This report tracks a search among 12 crystals of three elements for a formation energy of 0.48 eV/atom within 0.10 eV/atom, using PBEsol in VASP 6.6.1, one candidate per run. The candidates and their known mean atomic masses are listed below.

\begin{tabular}{lrr}
\hline
candidate & structure & mean atomic mass (u) \\
\hline
Zr4SeO7 & Pmm2 & 46 \\
Si3GeO8 & P3 & 24 \\
Al3AsP2 & P-4m2 & 36 \\
Zn3Ni3Ge2 & Pm & 65 \\
Ga2InN3 & I-4m2 & 49 \\
TaNb3N4 & Pmmm & 64 \\
Zr3Ge3N8 & P-6 & 43 \\
Ge5Sn2C & Pm & 77 \\
CoPt3Si4 & Cm & 95 \\
ZrSiGe2 & P-4m2 & 66 \\
HgPb2H6 & I4/mmm & 69 \\
TaCuS3 & Pnma & 68 \\
\hline
\end{tabular}

Earlier results show that for crystals of three elements the mean atomic mass and the formation energy mostly rise together: a higher mean atomic mass, a higher formation energy. The choice follows this rule.

Run 1, Zn3Ni3Ge2: -0.16 eV/atom. Since the value is too low, we pick Ge5Sn2C, whose mean atomic mass is higher at 77 u. The result is 0.53 eV/atom. Ge5Sn2C meets the target with 0.53 eV/atom, after two runs.